Dependence of the lattice parameter a of Nb3RuCN2 (I4mm) on the pressure

For Nb3RuCN2 (I4mm), the pressure is varied until the calculated lattice parameter a equals 4.387 Å within 0.002 Å. All runs use PBE in VASP. Calculations are available only at the settings 0, 2, 4 and 6 GPa.

The search begins at 0 GPa, where the result is 4.400 Å.

At this stage the value was too high. It is known that pressure usually shortens the lattice parameters. The search therefore turned to 2 GPa, and the result was 4.388 Å.

Since this value is within the tolerance of the target value, no further runs are needed.